Exercise: which of 14 crystals that contain titanium has an elastic constant C11 of 102.97 GPa, within 10.00 GPa? The elastic constant C11 is calculated with PBEsol in VASP, one candidate at a time. Earlier calculations give the volume per atom of each candidate. They are listed below.

```
candidate            volume per atom (Å³)
TiMoN (R3m)                         11.96
TiZnNi2 (Heusler)                   12.14
TiInFeCo (F-43m)                    13.30
ZrTiNbN3 (I4mm)                     10.62
Ti2In (I4/mmm)                      18.08
HfTiPb2O6 (R3m)                     13.11
Ti3Co3Si2Ge (P-62m)                 12.83
TiCd (P4/nmm)                       18.19
BaSrHfTiO6 (F-43m)                  13.11
TiCu4Pt (F-43m)                     12.50
Ti2CuW (P4/mmm)                     14.84
ZrTiC2 (P4/mmm)                     11.43
TiTaN (P3m1)                        12.60
TiO2 (P6_222)                       19.71
```

Among crystals that contain titanium, a larger volume per atom mostly goes with a lower elastic constant C11. This is known from earlier results, and it guides our choice.

We start with Ti3Co3Si2Ge. The result is 315.56 GPa. This is too high. So we pick a crystal with a larger volume per atom: Ti2In, with 18.08 Å³. It gives 211.22 GPa. The value is above the target. The next candidate should have a larger volume per atom. We take TiO2, whose volume per atom is 19.71 Å³. The result is 100.66 GPa. So this is the crystal we wanted. The search took three runs.